The search looks among 15 films with (11-20) faces that contain antimony for one with a surface energy of 0.525 J/m² ± 0.010 J/m². Candidates are calculated one by one with PET-OMat-S+D3(BJ) in UPET. Earlier calculations already provide the mean nearest-neighbour distance for each candidate. These values are:

| candidate | crystal structure | film | mean nearest-neighbour distance (Å) |
|---|---|---|---|
| In4SbAs3(11-20) | P3m1 | 8.9 Å | 2.665 |
| Al2GaSbAs2(11-20) | P3m1 | 8.3 Å | 2.486 |
| InAlSb2(11-20) | R3m | 6.7 Å | 2.714 |
| Ga4InSbAs4(11-20) | R3m | 8.3 Å | 2.496 |
| GaInSbAs(11-20) | R3m | 10.8 Å | 2.553 |
| AlIn4Sb3As2(11-20) | R3m | 6.8 Å | 2.682 |
| GaSb(11-20) | wurtzite | 6.5 Å | 2.657 |
| SrSb2O6(11-20) | P-31m | 10.7 Å | 2.032 |
| In2SbAs(11-20) | P3m1 | 6.7 Å | 2.701 |
| In3SbP2(11-20) | P3m1 | 6.6 Å | 2.603 |
| Al3SbAs2(11-20) | P3m1 | 8.3 Å | 2.481 |
| AlGa2Sb3(11-20) | P3m1 | 4.4 Å | 2.632 |
| In5SbP4(11-20) | R3m | 8.5 Å | 2.574 |
| GaInSb2(11-20) | P3m1 | 6.8 Å | 2.711 |
| CdSnSbP(11-20) | R3m | 4.4 Å | 2.558 |

The search draws on a trend seen earlier for films with (11-20) faces that contain antimony: a larger mean nearest-neighbour distance mostly comes with a lower surface energy.

We start with Al3SbAs2(11-20): 0.810 J/m². Since the value is above the target, the next candidate has a larger mean nearest-neighbour distance: In2SbAs(11-20) at 2.701 Å, giving 0.528 J/m². This crystal fits the requirement within the tolerance, which completes the search after two runs.